Calculations with PET-MAD-S 1.6 in UPET are used to find the biaxial strain in the (0001) plane at which TiCrAlC (P-3m1) has a volume per atom of 12.21 Å³, within 0.03 Å³. Calculations can be performed at -2, -1, 0, +1 and +2 % only.

A first calculation at 0 % gives 12.38 Å³. −1 % is chosen next because the value is too high and stretching a crystal usually gives it more volume. The calculation returns 12.20 Å³. With this result inside the tolerance, the workflow finishes after two runs.